# Determination of the pressure at which PdPtSi2 (Pmn2_1) attains a prescribed lattice parameter b

For PdPtSi2 (Pmn2_1), the pressure is sought at which the lattice parameter b equals 5.5673 Å within a tolerance of 0.0050 Å. The calculations are done with r2SCAN in VASP 6.6.1. The settings for which runs can be made are limited to 0, 3, 6 and 12 GPa. Values between or beyond these cannot be calculated.

Starting at 0 GPa, the calculation gives 5.5964 Å.

It is known that pressure usually shortens the lattice parameters. As the value so far is too high, the next setting lies on the side this indicates, and the run at 3 GPa gives 5.5683 Å.

This result is acceptable within the tolerance, which ends the search.